The aim is to find the biaxial strain in the (001) plane at which Ge3SnSe4 (Pm) has a band gap of 0.655 eV to within 0.040 eV. Each run is a rev-vdW-DF2 calculation in VASP. No settings other than -1.5, 0, +1.5 and +3 % can be run.

The search begins at 0 %, with a result of 0.573 eV.

This is too low, and one run does not show which way to go. A second run at +1.5 % gives 0.779 eV. The search ends without a match. The results at 0 % and +1.5 %, which are neighbours among the available settings, bracket 0.655 eV, yet both fall outside the tolerance. 0 % comes closest, at 0.573 eV. Linear interpolation puts the target near +0.6 %.